Among 11 crystals that contain bismuth, one with a volume per atom of 14.9 Å³, within 0.8 Å³, is sought. Calculations use PBEsol in VASP, one candidate per run.

The candidates and their known mean atomic mass values are as follows.

| candidate | structure | mean atomic mass (u) |
|---|---|---|
| Al2RuBiO6 | R3 | 46 |
| Bi3N5 | Imm2 | 87 |
| InBiSe | P3m1 | 134 |
| K2AgBiSb2 | P-4m2 | 106 |
| Ga4BiAs3 | P-43m | 89 |
| CuBiTeO | P4/nmm | 104 |
| Ba6BiAsN2 | Fm-3m | 114 |
| TaNbBi2 | Cm | 173 |
| Ga2InBiO6 | P-3m1 | 56 |
| Y4BiAs3 | Pm-3m | 99 |
| SrMnPbBi | I4/mmm | 140 |

For crystals that contain bismuth, earlier results show that those with a higher mean atomic mass mostly have a larger volume per atom. The next candidate is chosen on this basis. The first candidate is Ga2InBiO6, with a volume per atom of 12.5 Å³. To raise the value, a crystal with a higher mean atomic mass is taken: Bi3N5, at 87 u. Its result is 14.9 Å³. This crystal satisfies the requirement, so no further candidates are checked. Total: two runs.